# The volume per atom of MgGa2O4 (spinel) as a function of share of Ga replaced by In

For MgGa2O4 (spinel), the share of Ga replaced by In is sought at which the volume per atom equals 12.74 Å³ within a tolerance of 0.10 Å³. The volume per atom is calculated with SevenNet-l3i5 using SevenNet. Calculations are available only at 0, 25, 50, 75 and 100 %.

The search begins at 100 %, where the result is 13.28 Å³.

A value that is too high at the very edge of the range leaves only one direction open. Accordingly, 75 % is tried next, with a result of 12.67 Å³. This lies within the tolerance, and no further runs are required.